The search is for one of 10 crystals of space group P6_3/mmc with a maximum lasting d-shell moment of 0.135 μB, give or take 0.010 μB. Each candidate is calculated in turn with PBEsol+DMFT in w2dynamics. The atomic positions and cell shapes come from an earlier relaxation with r2SCAN. The DMFT results are for the paramagnetic state at 600 K. Previous calculations provide a starting point: the maximum instantaneous d-shell moment of each candidate, shown here.

```
candidate  max. instantaneous moment of a d shell (μB)
Ni3Sn                                              1.0
Ru3W                                               1.5
TaNi3                                              1.0
MgVN2                                              1.7
MgCrN2                                             1.8
Ti2Al                                              1.7
V2InN                                              1.9
NbS                                                1.8
Ti3GeC2                                            1.5
Ti2InN                                             1.6
```

The choice is guided by a pattern seen earlier in crystals of space group P6_3/mmc. Those whose maximum instantaneous d-shell moment is larger mostly have a larger maximum lasting d-shell moment.

The first candidate is Ti2Al, with a maximum lasting d-shell moment of 0.299 μB.

The value lies above the target. A crystal with a smaller maximum instantaneous d-shell moment should help, so Ru3W (1.5 μB) is next, giving 0.088 μB.

That falls short of the target, which points to a larger maximum instantaneous d-shell moment. The choice is Ti2InN, with a maximum instantaneous d-shell moment of 1.6 μB, and it comes out at 0.135 μB.

That matches the target of 0.135 μB, so this crystal is the one the search was after.